Finding, among crystals of space group R3m, a crystal that meets a required elastic constant C11

This section follows a search among 11 crystals of space group R3m for an elastic constant C11 of 69.7 GPa, within 9.0 GPa, in which the candidates are calculated one at a time with PET-OMAD-S in UPET. As a starting point, the following table lists the mean nearest-neighbour distance for each candidate, as known from earlier calculations.

```
candidate,mean nearest-neighbour distance (Å)
Si5Sn2,2.43
AlIn4As3N2,2.33
AlIn4Sb4As,2.72
Al2SbAs,2.52
Al2In3Sb3As2,2.64
ZnSiBiAs,2.45
MgReAs2,2.42
Zr3HfWC5,2.28
BaSrPI,3.17
Si3Pb2C5,1.98
Mg2TeS,2.53
```

Earlier results for crystals of space group R3m show that those with a larger mean nearest-neighbour distance mostly have a lower elastic constant C11. This guides the choice among the candidates. The search starts with Al2SbAs, and the result is 102.3 GPa. This is too high, so a crystal with a larger mean nearest-neighbour distance comes next: Al2In3Sb3As2, whose mean nearest-neighbour distance is 2.64 Å. It gives 78.6 GPa. That agrees with 69.7 GPa within the tolerance, so this crystal is the one we were looking for.